We look for the pressure that brings the lattice parameter a of MgCdS2 (R-3m) to 3.666 Å, to within 0.007 Å, with r2SCAN calculations run in VASP. You can run the calculation at 0, 4, 8 and 12 GPa, but at no other setting.

The first run, at 12 GPa, gives 3.630 Å. The value so far is too low. Since pressure usually shortens the lattice parameters, the next setting is 4 GPa, which gives 3.716 Å.

From a straight line through the last two points, the target lies at about 8.7 GPa. At 8 GPa, the nearest available setting, the run gives 3.669 Å. That meets the target 3.666 Å within the tolerance. Search complete after three runs.

Below are the runs described above, in order of execution.

```
pressure (GPa)  a (Å)
12              3.630
4               3.716
8               3.669
```